Target: band gap of 3.38 eV ± 0.10 eV among 15 films with (010) faces. Candidates are calculated one by one with LDA in Quantum ESPRESSO.

Each candidate's mean nearest-neighbour distance is already known from earlier calculations, as listed below.

| candidate | crystal structure | film | mean nearest-neighbour distance (Å) |
|---|---|---|---|
| ScInN2(010) | Pmmn | 4.5 Å | 2.1822 |
| ZrTiO4(010) | Pc | 4.9 Å | 1.8858 |
| TiO2(010) | Pnma | 5.5 Å | 1.7960 |
| Zn3Hg2Te4Se(010) | Imm2 | 6.5 Å | 2.5851 |
| Pb2SeS(010) | C2/m | 4.2 Å | 2.7153 |
| NiMo2B2(010) | Immm | 9.0 Å | 2.0189 |
| FeNiB2(010) | Amm2 | 7.0 Å | 1.9100 |
| Ti3Mo2Si5(010) | – | 10 Å, Mo at the surface | 2.6008 |
| KYAl8(010) | C2/m | 8.6 Å | 2.7257 |
| KNO3(010) | Pnma | 5.3 Å | 1.5365 |
| LaYO3(010) | P2_1/m | 3.7 Å | 2.1618 |
| Sc2TiSiO7(010) | Cm | 8.6 Å | 1.7585 |
| Hf2Ti3Si5(010) | – | 10 Å, Hf at the surface | 2.6062 |
| HfTiN2(010) | C2/m | 4.6 Å | 2.0870 |
| Ta2NbN3(010) | Ima2 | 8.9 Å | 2.0180 |

For films with (010) faces, earlier results link mean nearest-neighbour distance and band gap: where the mean nearest-neighbour distance is larger, the band gap is mostly smaller. This sets the order of the search.

The first candidate is Pb2SeS(010). Its band gap comes out as 1.53 eV. The result is too low. Moving to a smaller mean nearest-neighbour distance, ScInN2(010) at 2.1822 Å gives 1.39 eV. ScInN2(010) went the wrong way despite its mean nearest-neighbour distance, so the mean nearest-neighbour distance alone does not decide. Continuing. To bring the value up, Sc2TiSiO7(010) is chosen for its smaller mean nearest-neighbour distance (1.7585 Å). Result: 3.90 eV. Linear estimate: target near mean nearest-neighbour distance 1.8463 Å. ZrTiO4(010), at 1.8858 Å, is closest among those left and gives 3.33 eV. This crystal meets the target within the tolerance. The search stops here.